The aim was to find, among 10 crystals of space group Fm-3m that contain oxygen, a crystal whose band gap is 1.73 eV to within 0.08 eV. Each candidate was calculated separately using LDA in GPAW 26.7.0. The crystal structures had been relaxed with PBEsol before these calculations.

The mean atomic mass of each candidate is already known and is listed below.

| candidate | mean atomic mass (u) |
|---|---|
| Sr2ZrTiO6 | 41.03 |
| SrHf2PbO6 | 74.78 |
| Ca2ZnWO6 | 42.54 |
| Sr2TiSnO6 | 43.78 |
| BaSrZr2O6 | 50.34 |
| SrCaNb2O6 | 40.95 |
| ZnWPb2O6 | 75.96 |
| NaScTi2O6 | 25.97 |
| BaSrHf2O6 | 67.79 |
| Ba2MgWO6 | 57.88 |

The choice of the next candidate is guided by earlier results for crystals of space group Fm-3m that contain oxygen, in which a higher mean atomic mass mostly coincided with a larger band gap. For the first candidate, SrCaNb2O6, the band gap comes out as 0.00 eV. Since the result is below the target, I chose a crystal with a higher mean atomic mass, namely BaSrHf2O6 (67.79 u), which gave 3.53 eV. Draw a straight line through the last two points. It reaches the target at a mean atomic mass of roughly 54.10 u. BaSrZr2O6, at 50.34 u, is the closest match left. It gives 3.18 eV. That is too high, so the next candidate should have a lower mean atomic mass: Sr2ZrTiO6, at 41.03 u. It gave 2.41 eV. After four runs, the search has not found a suitable crystal. The results and the guiding rule place the wanted mean atomic mass between 40.95 u and 41.03 u, yet no candidate left to try lies in that interval. The nearest value came from Sr2ZrTiO6, with 2.41 eV.